# Longitudinal speed of sound of crystals that contain nitrogen: search for a target value

This search looked among 12 crystals that contain nitrogen for one with a longitudinal speed of sound of 9.0 km/s, within 0.1 km/s, calculating one candidate after another with PBEsol in Quantum ESPRESSO.

The candidates, with their mean atomic mass as already known:

| candidate | structure | mean atomic mass (u) |
|---|---|---|
| ScGaN2 | R3m | 36 |
| MgSiN2 | I-42d | 20 |
| Sc3GaN4 | I4/mmm | 33 |
| La3InN | Pm-3m | 109 |
| ZnGeN2 | I-42d | 42 |
| Zr2N2O | I4/mmm | 45 |
| TiAlN2 | P-4m2 | 26 |
| Zr2SN2 | P-3m1 | 49 |
| MgGeN2 | I-42d | 31 |
| Sc2AlN3 | Immm | 26 |
| TiN | zinc blende | 31 |
| TaVN | P3m1 | 82 |

Previous results for crystals that contain nitrogen indicated that the longitudinal speed of sound mostly fell as the mean atomic mass rose, those with a higher mean atomic mass having a lower longitudinal speed of sound. The search followed this.

Zr2SN2 came first and gave a longitudinal speed of sound of 7.1 km/s. Since the value fell short of the target, MgSiN2, with its lower mean atomic mass of 20 u, was taken next, giving 9.9 km/s. The result was too high. Next came Sc3GaN4, with a higher mean atomic mass of 33 u, which gave 9.0 km/s. That result was within the tolerance, and the search among the crystals ended with this one.